Search among 10 sheets that contain chromium for a work function of 4.816 eV (tolerance 0.050 eV). Each candidate run separately, PBEsol in VASP. Known values of mean nearest-neighbour distance from previous calculations, per candidate:

\begin{tabular}{lr}
\hline
candidate & mean nearest-neighbour distance (Å) \\
\hline
Cr3CoS4Br4 & 2.3433 \\
TaCrS4 & 2.3691 \\
CrAsS4 & 2.2319 \\
VCrF6 & 1.9235 \\
VCrI6 & 2.6941 \\
CrS2 & 2.3176 \\
CrWGe2Te6 & 2.6001 \\
CrNiBr6 & 2.4314 \\
VCrBr6 & 2.4838 \\
VCrCl6 & 2.3288 \\
\hline
\end{tabular}

Guide for the search: in earlier results for sheets that contain chromium, work function mostly falls as mean nearest-neighbour distance rises, a larger mean nearest-neighbour distance going with a smaller work function.

Run 1, Cr3CoS4Br4: work function 5.819 eV. Too high, so the search moves to a larger mean nearest-neighbour distance. CrWGe2Te6, with 2.6001 Å, gives 4.557 eV. Linear estimate puts the mean nearest-neighbour distance at about 2.5474 Å, so VCrBr6 (2.4838 Å) is next. It gives 5.534 eV. After three runs, the search ends here. Judging by the results to date and the rule used to choose candidates, the mean nearest-neighbour distance of the wanted crystal should lie between 2.4838 Å and 2.6001 Å, but no remaining candidate has a mean nearest-neighbour distance in that interval. The nearest was CrWGe2Te6, with 4.557 eV.